SnSiO4 (Pmma): the pressure required for a given lattice parameter b

For SnSiO4 (Pmma), the pressure was sought at which the lattice parameter b equals 5.6515 Å, within 0.0060 Å. The answer was obtained from r2SCAN calculations in VASP. The settings at which runs are possible are limited to 0, 1.5, 3, 4.5 and 6 GPa.

A first run was made at 6 GPa and gave 5.5828 Å.

The run so far gave a value that is too low, and pressure usually shortens the lattice parameters. This points towards 4.5 GPa, which was run next and gave 5.6159 Å.

By a linear estimate through the last two runs, about 2.9 GPa would be needed. At 3 GPa, the nearest setting available, 5.6481 Å was obtained.

The target of 5.6515 Å is met within the tolerance, so no further runs were needed.